Which pressure brings the lattice parameter c of Zn5CdS6 (P3m1) to 18.699 Å? We accept anything within 0.004 Å. To find out, we run Stillinger-Weber in LAMMPS. The catch is that runs exist for 0, 0.5, 1 and 1.5 GPa and for nothing in between.

Start with 0 GPa. The value comes out at 18.734 Å.

Right now we are too high. From physics, pressure usually shortens the lattice parameters. So the next run should use 0.5 GPa. That run gives 18.702 Å. This is close enough to 18.699 Å. We are done, after two runs.